We want to find the share of Ge replaced by Si at which VMoGe4 (Cmme) has a maximum zone-centre vibration frequency of 400.89 cm⁻¹, to within 5.00 cm⁻¹. The calculations use PET-OMat-S in UPET. Only the settings 25, 50, 87.5 and 100 % can actually be computed here.

We start at 25 % and get 308.37 cm⁻¹. We started at the edge of the range and landed too low. From here the search can only go one way, so we try 50 %. This gives 332.07 cm⁻¹. Closer, but short of the target, so the next run is at 100 %, a bit further. Result: 414.05 cm⁻¹. From a linear estimate, the target should lie near 92 %. The closest setting available is 87.5 %, giving 401.87 cm⁻¹. This is within the tolerance, and no further runs are needed.